To find the biaxial strain in the (001) plane at which MgGa2Se2S2 (C2) has a mean nearest-neighbour distance of 2.4005 Å (within 0.0008 Å), calculations were run with PBE using CP2K 2026.2. The data set contains runs for 0, +0.75, +1.5 and +2.25 %, and for no other settings.

The first setting tried is 0 %, and the result is 2.3842 Å.

We know that stretching a crystal usually moves its atoms apart. With the value so far too low, the next run is placed at +0.75 %. It gives 2.3893 Å.

Drawing a straight line through the last two results puts the target near +2.40 %. The closest setting that can be used is +2.25 %, and it gives 2.4003 Å.

That lies close enough to the target of 2.4005 Å, so no further runs are needed.